HSE06 calculations in the unnamed plane-wave code are used to find at which biaxial strain in the (110) plane the volume per atom of Ni3Si (Cu3Au type) equals 10.514 Å³, within 0.030 Å³. The accessible settings are limited to -2, -1, 0, +1 and +2 %, and no intermediate values can be run.

The search starts at 0 %, which gives 10.366 Å³.

At this stage the value is too low. Given that stretching a crystal usually gives it more volume, +2 % is the setting to try next, and it gives 10.640 Å³.

Drawing a straight line through the last two results points to about +1.1 %. At +1 %, the nearest setting available, the result is 10.500 Å³.

The search is complete, since this value is within the tolerance.

Listed in the following table are all runs, in the order they were made.

\begin{tabular}{lr}
\hline
strain (\%) & volume per atom (Å³) \\
\hline
0 & 10.366 \\
2 & 10.640 \\
1 & 10.500 \\
\hline
\end{tabular}